Suppose we want the band gap of GaIn3Se3S (P3m1) to be 0.75 eV, within 0.02 eV. At which pressure does this happen? We find out through calculations with PBEsol+D3, run in SIESTA. Only 0, 2, 4 and 8 GPa are available as settings for the runs, and any answer must be chosen from among them.

To get started, we calculate at 4 GPa and obtain 0.57 eV. So far the result is too low. With only one point we do not know which way the setting should move, so a second run at 2 GPa follows, giving 0.43 eV. From a linear estimate based on the latest two runs, the target should be reached at about 6.6 GPa. We choose 8 GPa as the nearest setting and obtain 0.75 eV. This is close enough to 0.75 eV to count as a match, so no further runs are needed. In total we made three runs.